Crystals that contain antimony screened for a target Fermi velocity

The goal is a Fermi velocity of 9.190 ×10⁵ m/s, within 0.400 ×10⁵ m/s, and the candidates are 13 crystals that contain antimony. Calculations with revTPSS in VASP are done for one candidate at a time.

From earlier calculations, the volume per atom is already known for each candidate. The values are as follows.

```
candidate     structure  volume per atom (Å³)
MgAgSb     half-Heusler                22.753
AlSb          rock salt                23.034
ZnAgSb     half-Heusler                21.097
SnSb          rock salt                28.287
AlGaSbN           P-6m2                20.175
CrSb          NiAs type                19.626
ScSb          rock salt                24.902
B2SbN              P3m1                11.897
AlSb               Cmcm                22.778
AlSb               R-3m                22.041
MgNiSb     half-Heusler                18.103
PdSb          NiAs type                20.102
TaGe2Sb             R3m                20.162
```

Since earlier results for crystals that contain antimony mostly pair a larger volume per atom with a higher Fermi velocity, the volume per atom of each candidate serves as a guide to its Fermi velocity.

1. First, SnSb is calculated, giving 13.702 ×10⁵ m/s.
2. The result is above the target. We therefore move to a crystal with a smaller volume per atom, namely AlSb (rock salt) (23.034 Å³), which gives 8.952 ×10⁵ m/s.

This crystal meets the requirement, and the search ends here.